**A screen of lead-doped crystals for a chosen change in volume per atom**

The goal is a change in volume per atom of 3.00 %, within 0.20 %, among 10 lead-doped crystals. Each candidate is calculated in turn, using PBE in VASP 6.6.1.

Earlier calculations give the distance to the site's neighbours of each candidate, listed below.

| candidate | crystal structure | defect | mean distance to neighbours (Å) |
|---|---|---|---|
| LaSbTe | P4/nmm | Pb-doped, cell of 24 atoms | 3.349 |
| TaP | WC type | Pb-doped, cell of 36 atoms | 2.715 |
| InAuTeSe | R3m | Pb-doped, cell of 28 atoms | 3.067 |
| AlBN2 | P3m1 | Pb-doped, cell of 36 atoms | 2.140 |
| Si2GeSn | P3m1 | Pb-doped, cell of 36 atoms | 2.664 |
| InAlSb2 | R3m | Pb-doped, cell of 28 atoms | 2.962 |
| HfTiN2 | Cmmm | Pb-doped, cell of 24 atoms | 2.430 |
| TiS | WC type | Pb-doped, cell of 36 atoms | 2.713 |
| Al4In4Sb3AsP4 | R3m | Pb-doped, cell of 32 atoms | 2.788 |
| HfWN2 | P-6m2 | Pb-doped, cell of 36 atoms | 2.525 |

Among lead-doped crystals, a larger distance to the site's neighbours has mostly gone with a smaller change in volume per atom in earlier results, and the search uses this as a guide.

We start with Pb-doped HfTiN2, which gives 6.00 %. Too high. Moving to a larger distance to the site's neighbours, we try Pb-doped InAuTeSe (3.067 Å) and get 1.22 %. A straight line through the last two results puts the target at a distance to the site's neighbours of about 2.830 Å. Of the candidates left, Pb-doped Al4In4Sb3AsP4 comes nearest with 2.788 Å, and it gives 1.51 %. With the result too low, we turn to Pb-doped HfWN2, which has a smaller distance to the site's neighbours (2.525 Å). Result: 1.86 %. The search ends without a match. Going by the results so far and the rule that guided the search, the wanted crystal should have a distance to the site's neighbours between 2.430 Å and 2.525 Å, but none of the untried candidates falls in that range. The closest result came from Pb-doped HfWN2, at 1.86 %.